At which biaxial strain in the (0001) plane does InAgO2 (R-3m) have a strain normal to the plane of -0.24 %, to within 0.05 %? Calculations with PET-MAD-S 1.6 in UPET 0.3.1 are used to answer this. At present, the calculations can be carried out at -1, -0.5, +0.5 and +1 % only.

The first run, at -1 %, gives 0.54 %. So far the result is too high. It is known that a crystal that is stretched in a plane usually gets thinner across it. Following this, the search moves to -0.5 % and obtains 0.27 %.

Following a linear estimate from the last two results, the target lies near +0.44 %, so the next run is at +0.5 %. It gives -0.27 %. This lies within the tolerance, so the search ends here.